This search looks for the biaxial strain in the (001) plane that gives Al4Sb3P (P-43m) a minimum direct gap of 0.749 eV, within 0.020 eV. Each run is a calculation with PBEsol in VASP 6.6.1. Runs were possible at a fixed set of values, namely -3, -2, -1 and 0 %.

A first run at −1 % returns 0.782 eV. Too high, then. One point alone does not reveal the direction, so the next run is at −3 %. It returns 0.598 eV. The target is caught between −3 % and −1 %. So we run at −2 %, inside that range. It yields 0.691 eV. The target of 0.749 eV sits between two neighbouring settings, −2 % and −1 %. Both results stay outside the tolerance. So the search ends without a hit. The closest result belongs to −1 %: 0.782 eV. A straight line between the two points meets the target at about −1.4 %.